### Screening crystals of three elements by bulk modulus

The search covers 13 crystals of three elements, looking for a bulk modulus of 68.6 GPa give or take 8.0 GPa. Each candidate is calculated in turn, with PBEsol in the unnamed code.

From earlier calculations, the candidates have the following values of volume per atom.

<table>
<tr><th>candidate</th><th>structure</th><th>volume per atom (Å³)</th></tr>
<tr><td>HfTaCu2</td><td>P-6m2</td><td>15.685</td></tr>
<tr><td>Gd2BiN</td><td>P4/nmm</td><td>23.292</td></tr>
<tr><td>LiNi2Sn</td><td>Heusler</td><td>12.950</td></tr>
<tr><td>LiCo2Sn</td><td>Heusler</td><td>12.530</td></tr>
<tr><td>CrMo3N4</td><td>P-3m1</td><td>9.370</td></tr>
<tr><td>Hf4C3O</td><td>Cmmm</td><td>12.076</td></tr>
<tr><td>Zr3CN</td><td>R-3</td><td>14.573</td></tr>
<tr><td>Ti4Al3Si5</td><td>Cm</td><td>14.567</td></tr>
<tr><td>SrVBi2</td><td>I4/mmm</td><td>28.956</td></tr>
<tr><td>InFe3C</td><td>Pm-3m</td><td>11.054</td></tr>
<tr><td>In4Te5O</td><td>Cm</td><td>33.793</td></tr>
<tr><td>TiZnN2</td><td>P3m1</td><td>10.426</td></tr>
<tr><td>Ta2SiC</td><td>Pmm2</td><td>14.176</td></tr>
</table>

For crystals of three elements, earlier results link a larger volume per atom with a lower bulk modulus in most cases. That trend steers the choice of candidate. First candidate: HfTaCu2. It gives 143.9 GPa. Above the target, so the search moves to a larger volume per atom. Gd2BiN, with 23.292 Å³, gives 72.3 GPa. That result meets the target of 68.6 GPa, and the search stops after two runs.